Finding the biaxial strain in the (11-20) plane at which NiPdSi (P-62m) reaches a target density

Which biaxial strain in the (11-20) plane gives NiPdSi (P-62m) a density of 8.195 g/cm³? We accept results within 0.010 g/cm³. The calculations use SIESTA with PBE. We can only run the calculation at -1, 0, +1 and +2 %. No other settings are available.

Our first calculation is at 0 %. It yields 8.336 g/cm³.

So far the result is too high. Because stretching a crystal usually lowers its density, the next setting is +1 %. It gives 8.264 g/cm³.

Fit a straight line to the last two points. It predicts the target at about +2.0 %. So we try +2 %, which gives 8.195 g/cm³.

That is within the tolerance, so the search stops here.